Using GPAW 26.7.0 with HSE06@PBE, we looked for the thickness of a hydrogen-capped film with (110) faces at which SiC (zinc blende) attains an electron affinity of 2.697 eV, accepting results within 0.040 eV. All structures were taken from an earlier relaxation with r2SCAN. Runs are available at 6.2, 9.2, 12.3 and 15.4 Å and at no other settings.

Our first calculation was done at 12.3 Å. It yields 2.899 eV. The result is above the target, but from one run the direction to take is unclear. A run at 9.2 Å gives 2.690 eV. This is close enough to 2.697 eV to satisfy the tolerance, and the search stops at this point.